At what strain along [11-20] under uniaxial stress does the band gap of BN (P6_3/mmc) come to 3.318 eV, give or take 0.006 eV? This search answers the question with LDA calculations run in GPAW. The crystal structures used here had been relaxed beforehand with rev-vdW-DF2. Runs are available at -2, -1, 0, +1 and +2 % and at no other settings.

We begin at 0 % and obtain 3.391 eV.

That is above the target. To learn which way to go we need a second point, and at +2 % the result is 3.317 eV.

This is within the tolerance, so the search is complete.